The aim is to find the pressure at which Al2SbP (R3m) has a maximum zone-centre phonon frequency without LO shift of 461.9 cm⁻¹, within 3.0 cm⁻¹. The maximum zone-centre phonon frequency without LO shift is calculated with PBEsol in VASP. For this search, runs are limited to 0, 2, 4 and 8 GPa.

Starting point: 0 GPa, with a result of 413.7 cm⁻¹. Because the starting setting lies at the edge of the range and its result is too low, the remaining settings all lie on one side. Of these, 4 GPa is run next and yields 442.1 cm⁻¹. A straight line through the last two runs reaches the target at about 6.8 GPa. The nearest available setting is 8 GPa, which gives 464.0 cm⁻¹. That lies within the tolerance, so no further run is needed. Total: three runs.